Question: at which biaxial strain in the (110) plane does the minimum direct gap of RbZnF3 (cubic perovskite) reach 7.307 eV, within 0.020 eV? Calculations with HSE06@PBE in GPAW answer it. Relaxation of the structures was done earlier with PBEsol, not with the method used here. Calculations can be done at -1, 0, +1 and +2 % and at no other settings.

The search starts at 0 %, which gives 7.509 eV. The result is too high. To find the direction, a second run is made at +2 %, which gives 7.255 eV. The target lies between the results at 0 % and +2 %, so the next run is at +1 %, between them: 7.378 eV. No setting meets the target 7.307 eV. The neighbouring settings +1 % and +2 % bracket it without either result falling within tolerance, and +2 % comes closest with 7.255 eV. Linear interpolation between them puts the target near +1.6 %.

The table lists every run from this page in the order it was made.

| strain (%) | minimum direct gap (eV) |
|---|---|
| 0 | 7.509 |
| 2 | 7.255 |
| 1 | 7.378 |